We seek the pressure at which TiNiSn (half-Heusler) has a mean nearest-neighbour distance of 2.5421 Å (tolerance 0.0020 Å). The mean nearest-neighbour distance is calculated with r2SCAN, using VASP. We may carry out runs at 0, 2.5, 5 and 7.5 GPa and at no intermediate or additional settings.

We start at 0 GPa and obtain 2.5583 Å.

At present the value is too high. It is known that pressure usually brings the atoms closer together, so the search moves to 2.5 GPa. This gives 2.5433 Å. That is close enough to the target, so we stop here.